## The effective hole mass of crystals that contain tin and the search for a target value

Which of 9 crystals that contain tin has an effective hole mass of 0.541 mₑ, within 0.020 mₑ? This is found by calculations with LAK in VASP, one candidate at a time. Before these calculations, the structures had been relaxed with r2SCAN+D3(BJ).

Earlier work provides band gap for each candidate, as listed in the following table.

```
candidate,band gap (eV)
MgCd2SnO4 (Amm2),0.89
ZrPtSn2Se8 (P2/m),0.70
ZrSn3Se8 (P-3m1),0.68
ZrHfSnS6 (P3m1),1.47
ZnSn3O4 (Pmm2),0.57
Sn2Se3S (P2_1/m),1.27
ZrHfSnSe6 (P3m1),0.89
Sn3Se4S2 (P3m1),1.21
SnSeS (P6_3mc),1.33
```

It has been found for crystals that contain tin that, where the band gap is larger, the effective hole mass is mostly larger as well. This guides the search.

The search begins with MgCd2SnO4. It gives 0.674 mₑ.

The result is too high. A smaller band gap is therefore sought. ZrPtSn2Se8 is chosen (0.70 eV), and it gives 0.534 mₑ.

With this crystal, the search is complete after two runs.